**The thickness of a film with (10-10) faces at which HgS (wurtzite) reaches a given minimum direct gap**

This part of the data set asks at which thickness of a film with (10-10) faces the minimum direct gap of HgS (wurtzite) reaches 0.351 eV, within 0.030 eV. The answer comes from calculations with PBE in GPAW 26.7.0. Calculations exist at 3.7, 7.4, 11 and 14.7 Å. Settings in between were not run.

At 11 Å, the first calculation gives 0.519 eV. Too high so far. A second point is needed to find the direction, and the run at 14.7 Å gives 0.366 eV. That lies close enough to the target of 0.351 eV, so no further runs are needed.